### Finding a suitable effective hole mass among crystals of four elements

The question was which of 10 crystals of four elements would reach an effective hole mass of 0.763 mₑ, to within 0.040 mₑ. To answer it, the effective hole mass was calculated for one candidate after another with PBE+D3(BJ), using VASP 6.6.1. Before these calculations, all structures had been relaxed with PBEsol.

The table below lists the band gap of each candidate, taken from earlier calculations.

| candidate | structure | band gap (eV) |
|---|---|---|
| LiAgCS3 | Cc | 1.0 |
| LiAgSe3C | Cc | 0.8 |
| GeSnSe3S | P1 | 1.4 |
| Al2GaSb2As | Imm2 | 0.6 |
| Al2Ga3InAs6 | P31m | 0.5 |
| MgZn2CdO4 | R3m | 0.6 |
| SiGe2SnO8 | Imm2 | 1.8 |
| MgZn2CdS4 | P3m1 | 1.9 |
| SiGeAs2O | Cc | 0.7 |
| AlGa4As4P | I-4m2 | 1.0 |

For crystals of four elements, earlier results had shown that a larger band gap mostly went with a larger effective hole mass. The next candidate was chosen with this in mind. For the first candidate, SiGe2SnO8, the effective hole mass was 1.334 mₑ. Because the result was too high, the search turned to a smaller band gap. LiAgCS3, with a band gap of 1.0 eV, gave 1.021 mₑ. To bring the value down, a candidate with a smaller band gap was needed. The choice was Al2GaSb2As, at 0.6 eV, and its result was 0.129 mₑ. This was too low, so a crystal with a larger band gap was chosen next: LiAgSe3C, whose band gap was 0.8 eV. It gave 0.786 mₑ. This matched the target of 0.763 mₑ, and the search was stopped.